Which of 10 crystals that contain lutetium has a band gap of 2.592 eV, within 0.200 eV? Calculations with r2SCAN+rVV10 in VASP answer this, one candidate at a time. The crystal structures used here had been relaxed beforehand with PBEsol.

The candidates are listed below together with their mean atomic mass, which is known already.

```
candidate   structure  mean atomic mass (u)
LuPtBi       P4_2/mmc                 193.0
LuTl3      Cu3Au type                 197.0
LuAlO3            R3c                  50.0
LuNi2GeB2      I4/mmm                  64.4
LaLu2AlO6        I4/m                  61.2
LaLuFe4         F-43m                  89.5
LuYO3             R32                  62.4
LuYMg              C2                  96.1
LuYBi2O6         P3m1                  77.8
LaLuTa2O8          C2                  67.0
```

Earlier results for crystals that contain lutetium show that those with a higher mean atomic mass mostly have a smaller band gap. This guides the choice among the candidates.

A first calculation, for LaLuFe4, gives 0.000 eV. As the last result is too low, we move to LuAlO3, whose mean atomic mass is lower at 50.0 u, and obtain 6.146 eV. Joining the last two results by a straight line suggests a mean atomic mass of about 72.8 u for the target. Among the crystals not yet calculated, LuYBi2O6, with 77.8 u, lies nearest, and its result is 2.559 eV. This is the crystal that was sought, and the search ends here.